Goal: find the biaxial strain in the (0001) plane at which the in-plane stress of MoTeS (R3m) reaches 2.74 GPa, within 0.60 GPa. Calculations with PBE+D3(BJ) in GPAW answer this. Calculations are available at -3, -1.5, +1.5 and +3 % and at no other settings.

Starting at +3 %: 5.62 GPa.

Next run: +1.5 %, chosen because the value is too high and more stretching needs more tensile stress. It gives 2.96 GPa.

This is within the tolerance, so the search ends.